This search looks for the pressure at which the lattice parameter a of BaGeO3 (cubic perovskite) comes to 3.889 Å, within 0.002 Å, using rigid-ion Morse in LAMMPS. Only the settings 0, 2, 4 and 8 GPa are available for runs.

We start at 0 GPa and obtain 3.916 Å.

Because pressure usually shortens the lattice parameters, a result that is too high points to 4 GPa as the next setting. That run gives 3.889 Å. The result matches the target of 3.889 Å within the tolerance, and the search stops after two runs.